This section describes a search among 8 crystals that contain gallium for a band gap of 1.357 eV (tolerance 0.100 eV). Candidates were calculated sequentially with G0W0@PBE in VASP. Prior to these calculations, the geometries were optimised with r2SCAN.

The mean atomic mass of each candidate is already known and is listed below.

| candidate | mean atomic mass (u) |
|---|---|
| Ga3InP4 (P-4m2) | 56.0 |
| AlGa2InP4 (Cm) | 50.6 |
| GaBN2 (P3m1) | 27.1 |
| GaAu2BiO4 (P-3m1) | 92.1 |
| GaInP2 (P3m1) | 61.6 |
| YScGaN3 (Imm2) | 40.9 |
| AlGaBN3 (P3m1) | 24.9 |
| GaAl3As4 (P-43m) | 56.3 |

The choice of the next candidate draws on earlier results for crystals that contain gallium, in which a higher mean atomic mass was mostly accompanied by a smaller band gap. For AlGa2InP4, taken first, the result is 1.950 eV. The value lies above the target. The next candidate, GaInP2, has a higher mean atomic mass of 61.6 u and yields 1.410 eV. This crystal is therefore the one sought, and the search ends here.